Task: among 13 crystals that contain aluminium, find one with an estimated Vickers hardness of 5.24 GPa, within 0.06 GPa. Each candidate is calculated in turn with PET-OMAD-S in UPET.

Earlier calculations give the formation energy of each candidate. The table lists them.

```
candidate      structure  formation energy (eV/atom)
Al4As3P             Amm2                      −0.461
GaAlSb2            F-43m                      −0.119
Al3Sb2As            P3m1                      −0.193
AlGaIn4As5P           Cm                      −0.244
AlIn4Sb2As3          R3m                      −0.154
AlGaIn4As6            Cm                      −0.248
AlGaIn2P4           P3m1                      −0.312
Al7Sb4As3             Cm                      −0.231
AlGa3P4              R3m                      −0.443
Al5Ga2As6P            Cm                      −0.413
Al3GaSb4           P-43m                      −0.117
Al7InSb3As2P3         Pm                      −0.286
Al3Ga2As5            R3m                      −0.382
```

The rule for crystals that contain aluminium is simple. A higher formation energy mostly comes with a lower estimated Vickers hardness. So formation energy guides the search.

1. First candidate: Al3Sb2As. Result: 4.44 GPa.
2. Too low. Next is AlGaIn2P4, whose formation energy is lower (−0.312 eV/atom). The result is 5.23 GPa.

So this is the crystal we wanted. It meets 5.24 GPa.